### How the share of Ir replaced by Cu can be chosen to give Ir (fcc) a set volume per atom

We now ask at which share of Ir replaced by Cu the volume per atom of Ir (fcc) reaches 13.735 Å³, to within 0.100 Å³, and we answer this with calculations using r2SCAN in GPAW. We should keep in mind that runs are possible only at 0, 25, 50, 75 and 100 %.

Our first run is made at 75 % and returns 12.350 Å³. That lies below the target. With only one run we do not yet know which way to move, so we add a run at 25 %, which yields 13.775 Å³. The result therefore lies close enough to the target of 13.735 Å³, and we stop after two runs. Between the runs, interpolation puts the point of exactly 13.735 Å³ near 26.4 %.